### Searching crystals that contain potassium for a target band gap

This record follows a search through 10 crystals that contain potassium for a band gap of 1.2 eV, within 0.2 eV. Each candidate is calculated in turn with r2SCAN, using VASP. The atomic positions and cell shapes were taken from a prior relaxation with PBE.

The following table lists the known mean atomic mass of each candidate.

| candidate | structure | mean atomic mass (u) |
|---|---|---|
| KZn4SbO3 | P-6m2 | 52.26 |
| KAu4Sn2 | I4/mcm | 152.06 |
| KAu4Ge2 | I4/mcm | 138.89 |
| KClO3 | Pnma | 24.51 |
| K2Al2SO3 | R-3m | 26.53 |
| KLaTi2O6 | Amm2 | 36.97 |
| KLiTe2 | P6_3/mmc | 75.31 |
| KHf2BiO6 | Pmm2 | 70.11 |
| K3Cd2Cl7 | I4/mmm | 49.19 |
| KYF4 | R-3m | 34.00 |

Earlier results for crystals that contain potassium show that those with a higher mean atomic mass mostly have a smaller band gap. This guides the choice of the next candidate. For the first candidate, KHf2BiO6, the band gap comes out as 3.6 eV. Since the result exceeds the target, the next choice is KAu4Ge2, whose mean atomic mass of 138.89 u is higher. It yields 0.0 eV. Since the value falls short of the target, KLiTe2 was taken next because of its lower mean atomic mass of 75.31 u. The result is 0.3 eV. The search ends here without a match. Judging by the results so far and the rule that guided the search, the crystal we are looking for should have a mean atomic mass between 70.11 u and 75.31 u, but none of the candidates not yet computed falls in that range. The closest result came from KLiTe2, at 0.3 eV.